This search aimed to find the biaxial strain in the (001) plane that brings the mean nearest-neighbour distance of SnSiO4 (Cmmm) to 1.8598 Å, within 0.0010 Å. All runs used PBE+D3 in CP2K. The possible settings were 0, +1, +2 and +3 %, and runs were restricted to these.

At 0 %, the first calculation gave 1.8515 Å. Because stretching a crystal usually moves its atoms apart and the last result was too low, the next setting followed directly: +2 %. Its run gave 1.8696 Å. From a linear estimate through the last two runs, the target lay at about +0.9 %. We ran the nearest available setting, +1 %, and got 1.8604 Å. This was within the tolerance, so the search ended after three runs.